# Search over biaxial strain in the (001) plane for a target volume per atom of Ir (fcc)

For Ir (fcc), the question was at which biaxial strain in the (001) plane its volume per atom would equal 14.286 Å³, within 0.040 Å³. It was answered with PET-MAD-S 1.6 calculations run in UPET 0.3.1. Runs were possible only at -1.5, 0, +1.5 and +3 %.

The starting point was +3 %, where the value came out as 14.833 Å³.

The last value was too high. The next setting, 0 %, was taken from the side indicated by the fact that stretching a crystal usually gives it more volume, and the run gave 14.296 Å³.

That value was close enough to 14.286 Å³, and the search stopped there, having taken two runs.